## Looking for the right elastic constant C33 among crystals of space group R3c

Among 10 crystals of space group R3c, we calculate the elastic constant C33 of one candidate at a time with SevenNet-l3i5 in SevenNet, looking for one within 10 GPa of 257 GPa. Earlier calculations already give the mean nearest-neighbour distance of each candidate, as listed below.

| candidate | mean nearest-neighbour distance (Å) |
|---|---|
| GdGaO3 | 2.03 |
| Na3AsSe3 | 2.66 |
| ZnSiO3 | 1.84 |
| TiAlO3 | 1.91 |
| InFeO3 | 2.03 |
| RuBiO3 | 2.13 |
| Au3AsSe3 | 2.47 |
| HfZnO3 | 2.00 |
| TiIrO3 | 1.98 |
| HfMnO3 | 2.07 |

Among crystals of space group R3c, a larger mean nearest-neighbour distance has mostly gone together with a lower elastic constant C33 in earlier results. That helps decide which candidate to try.

The first candidate is Au3AsSe3, with an elastic constant C33 of 35 GPa. The value lies below the target. A crystal with a smaller mean nearest-neighbour distance should help, so TiIrO3 (1.98 Å) is next, giving 364 GPa. A straight line through the last two results puts the target at a mean nearest-neighbour distance of about 2.14 Å. Of the crystals left, RuBiO3 comes closest, at 2.13 Å, and it gives 125 GPa. Since the value falls short, we look for a smaller mean nearest-neighbour distance and choose HfZnO3, with 2.00 Å. Its result is 205 GPa. Here the search runs out of options. The results and the rule behind the search agree that the mean nearest-neighbour distance should lie between 1.98 Å and 2.00 Å, and no candidate we have not yet tried comes within those bounds. For comparison, HfZnO3 got closest, at 205 GPa.